On the biaxial strain in the (0001) plane needed for a given volume per atom in NbFeS4 (P-6m2)

The question here is the biaxial strain in the (0001) plane at which NbFeS4 (P-6m2) attains a volume per atom of 18.419 Å³, within 0.060 Å³, and it is answered by calculations with rev-vdW-DF2 in VASP 6.6.1. Runs could be performed at 0, +1.5, +3 and +4.5 % and at no other settings.

The search begins at 0 %, which gives 17.576 Å³. The value so far was too low. Since stretching a crystal usually gives it more volume, the next run moved to +3 %, which gave 18.384 Å³. Since this is within the tolerance of the target value, the search was complete after two runs.